Among 10 crystals of space group Fm-3m that contain fluorine, we searched for one with a refractive index of 1.609 to within 0.008. Each candidate was calculated in turn with PBEsol as implemented in the unnamed plane-wave code. For each candidate, the minimum direct gap has been calculated previously. The values are collected below.

<table>
<tr><th>candidate</th><th>minimum direct gap (eV)</th></tr>
<tr><td>Cs2LiLaF6</td><td>6.798</td></tr>
<tr><td>Cs2GeF6</td><td>6.331</td></tr>
<tr><td>CaSiF6</td><td>7.525</td></tr>
<tr><td>GeF3</td><td>4.119</td></tr>
<tr><td>Cs2SiF6</td><td>7.201</td></tr>
<tr><td>SiF3</td><td>4.410</td></tr>
<tr><td>PbF3</td><td>2.401</td></tr>
<tr><td>Cs2ZrF6</td><td>7.247</td></tr>
<tr><td>SnF3</td><td>3.279</td></tr>
<tr><td>K2NaAlF6</td><td>7.032</td></tr>
</table>

For crystals of space group Fm-3m that contain fluorine, earlier results indicate that the refractive index is mostly lower where the minimum direct gap is larger. The choice of candidates follows this trend. Cs2ZrF6 was calculated first and gave a refractive index of 1.470. To raise the result, the next candidate needed a smaller minimum direct gap. SiF3, with 4.410 eV, gave 1.556. A straight line through the last two results puts the target at a minimum direct gap of about 2.662 eV. Of the remaining candidates, PbF3 comes nearest, at 2.401 eV, and it gave 1.772. A linear estimate from the last two results places the target near a minimum direct gap of 3.917 eV. The closest remaining candidate is GeF3 (4.119 eV), which gave 1.610. It is therefore the crystal that was looked for. The search required four runs.